At which biaxial strain in the (001) plane does the density of ZrTiSiGe (Pm) reach 5.940 g/cm³, within 0.010 g/cm³? Calculations with PET-OMAD-S in UPET answer this. Runs can be performed at -1.5, -0.75, 0, +0.75 and +1.5 % and at no other setting.

First run: -0.75 %, with 6.089 g/cm³.

So far the value is too high, and stretching a crystal usually lowers its density. This points to 0 %, which gives 6.039 g/cm³.

A straight line through the last two runs reaches the target at about +1.48 %. The nearest available setting, +1.5 %, gives 5.939 g/cm³.

The result is within the tolerance, so the search stops here, after three runs.